# Crystals that contain phosphorus with a prescribed minimum direct gap

Which of 9 crystals that contain phosphorus has a minimum direct gap of 1.679 eV, within 0.100 eV? Candidates are calculated one after another with rSCAN in GPAW. Structural relaxation preceded these calculations and was done with r2SCAN.

For every candidate the mean atomic mass is already available:

```
candidate    structure  mean atomic mass (u)
K3PCl6           Fm-3m                  36.1
In4SbP3          P-43m                  84.2
GaIn5P6           P3m1                  69.1
Lu2BeP2S         P-6m2                  75.5
GaIn2As2P        I-4m2                  80.0
Al3AsP2           P3m1                  36.3
Al2Ga6AsP7        P3m1                  47.8
Sc3Al3Ga2P8       Cmm2                  37.7
GaAlP2            P3m1                  39.7
```

In earlier results for crystals that contain phosphorus, crystals whose mean atomic mass is higher mostly had a smaller minimum direct gap. The search follows this rule within the family. GaIn5P6 comes first. Its minimum direct gap is 0.813 eV. The value is below the target. A candidate with a lower mean atomic mass, GaAlP2 at 39.7 u, gives 2.060 eV. Joining the two latest results by a straight line points to a mean atomic mass of roughly 48.7 u. Al2Ga6AsP7, with 47.8 u, is nearest among those left and yields 1.727 eV. This is the crystal the search was looking for, found after three runs.